The question is which of 11 crystals that contain tantalum has a density of states near the Fermi level of 1.340 states/eV per atom, within 0.040 states/eV per atom. The density of states near the Fermi level is calculated with PBEsol in FLEUR, one candidate at a time. The calculations start from structures relaxed earlier with r2SCAN.

The candidates and their known mean atomic mass are these:

\begin{tabular}{lrr}
\hline
candidate & structure & mean atomic mass (u) \\
\hline
Ta3VC4 & Pm-3m & 80.2 \\
TaS & WC type & 106.5 \\
TaNbC2 & R-3m & 74.5 \\
TaMo & R-3m & 138.4 \\
TaCu & R-3m & 122.2 \\
Sr2ZrTaO6 & P4/mmm & 54.3 \\
Ta3Nb2C5 & C2/m & 78.9 \\
TiTaCu6 & Pmm2 & 76.3 \\
Ta3Nb3Zn4 & Amm2 & 108.3 \\
Ta3Nb3AlPt & R3 & 130.5 \\
Ti2Ta & Cmcm & 92.2 \\
\hline
\end{tabular}

The choice is guided by earlier results for crystals that contain tantalum, in which the density of states near the Fermi level is mostly higher where the mean atomic mass is higher.

First, TaNbC2 is calculated, giving 0.345 states/eV per atom.

Since the result is too low, Ta3Nb3AlPt is taken next, with its higher mean atomic mass of 130.5 u. It gives 1.344 states/eV per atom.

The crystal sought is thus found, its value meeting the target of 1.340 states/eV per atom within the tolerance.